### Screening crystals that contain sodium by transverse speed of sound

Using PBEsol in VASP 6.6.1, we work through 10 crystals that contain sodium, one at a time, in search of a transverse speed of sound of 1.3 km/s within 0.1 km/s.

We start from the known mean atomic mass of the candidates, listed below.

```
candidate    structure  mean atomic mass (u)
Na4H3F           Pm-3m                 14.25
Na2MgSe2          Ibam                 45.65
KNa2          P6_3/mmc                 28.36
NaBr         rock salt                 51.45
NaCrS2           P-3m1                 34.78
Na2MgSnSe3S         Cm                 57.25
Na3AsS3            R3c                 34.30
Na3CaBiSe4       P-43m                 70.43
NaLuS2            R-3m                 65.52
KNaI2             R-3m                 78.97
```

Earlier results establish a rule that holds for crystals that contain sodium: as the mean atomic mass rises, the transverse speed of sound mostly falls. This rule steers the search.

Our first calculation, for Na2MgSe2, gives a transverse speed of sound of 1.9 km/s.

Since the result is too high, the next candidate has a higher mean atomic mass. We choose Na2MgSnSe3S (57.25 u) and obtain 1.3 km/s.

With this value within the tolerance, the search has found its crystal after two runs.